Which of 9 aluminium-doped crystals has a maximum gap near the Fermi level of 1.292 eV, within 0.050 eV? We compute the maximum gap near the Fermi level one candidate at a time with PBE in the unnamed code.

Each candidate's distance to the site's neighbours, from earlier calculations:

| candidate | crystal structure | defect | mean distance to neighbours (Å) |
|---|---|---|---|
| ZnTe | zinc blende | Al-doped, cell of 32 atoms | 2.705 |
| SiC | P6_3mc | Al-doped, cell of 32 atoms | 1.986 |
| Si4GeSn | P3m1 | Al-doped, cell of 24 atoms | 2.462 |
| MnSe | rock salt | Al-doped, cell of 28 atoms | 2.647 |
| InGaZnO4 | R3m | Al-doped, cell of 49 atoms | 1.834 |
| Si2SnC3 | Cm | Al-doped, cell of 24 atoms | 2.039 |
| Sn3Se2S4 | – | Al-doped, sheet, cell of 36 atoms | 2.522 |
| CaHgGeSe3 | P-6 | Al-doped, cell of 36 atoms | 2.313 |
| MgGeP2 | Pna2_1 | Al-doped, cell of 32 atoms | 2.370 |

Earlier results show that, for aluminium-doped crystals, the maximum gap near the Fermi level is mostly smaller when the distance to the site's neighbours is larger. This guides which candidate comes next.

For Al-doped SiC, the first candidate, the result is 2.050 eV. Too high. Next is Al-doped MgGeP2, with the larger distance to the site's neighbours of 2.370 Å, giving 1.368 eV. A linear estimate from the last two results points to a distance to the site's neighbours near 2.413 Å, so we take Al-doped Si4GeSn (2.462 Å), the nearest remaining, and get 0.216 eV. No untried candidate has a distance to the site's neighbours between 2.370 Å and 2.462 Å, the range indicated by the results and the search rule. The search therefore ends after three runs without a match, with Al-doped MgGeP2 closest at 1.368 eV.